## A target surface energy among films with (001) faces that contain niobium

Here are 12 films with (001) faces that contain niobium. We want one whose surface energy comes to 2.371 J/m², within 0.070 J/m². Candidates are calculated one after another with PBE in Quantum ESPRESSO 7.5.

Each candidate's mean nearest-neighbour distance is already known from past calculations. The table gathers them in one place.

\begin{tabular}{lrrr}
\hline
candidate & crystal structure & film & mean nearest-neighbour distance (Å) \\
\hline
Nb5Sb4(001) & I4/m & 3.6 Å & 2.6878 \\
NbB(001) & Cmcm & 9.5 Å & 2.0725 \\
LaNbO4(001) & I4\_1/a & 14.7 Å & 1.9690 \\
NbPdSi(001) & Pnma & 11.2 Å & 2.5274 \\
TaNb2CN2(001) & Immm & 14.2 Å & 2.1557 \\
LuNbO4(001) & P2/c & 7.8 Å & 1.9350 \\
NbW(001) & Cmme & 9.2 Å & 2.7457 \\
TiNbO4(001) & P2\_1/c & 7.6 Å & 1.9071 \\
Ta2NbSi3Ge3(001) & C2 & 13.4 Å & 2.6008 \\
Nb3N5(001) & Cmcm & 15.5 Å & 1.9688 \\
ScNbO4(001) & I4\_1/a & 10.6 Å & 1.9221 \\
Nb(001) & bcc & 16.5 Å & 2.8112 \\
\hline
\end{tabular}

For films with (001) faces that contain niobium, the mean nearest-neighbour distance and the surface energy tend to rise together. Earlier results show that a larger mean nearest-neighbour distance mostly means a higher surface energy. The search follows that hint. Starting with ScNbO4(001), we get 0.554 J/m². This is below the target. A candidate with a larger mean nearest-neighbour distance should help, and Nb(001) has one, at 2.8112 Å. Its result is 2.330 J/m². That result is close enough to the target of 2.371 J/m². The search ends with this crystal.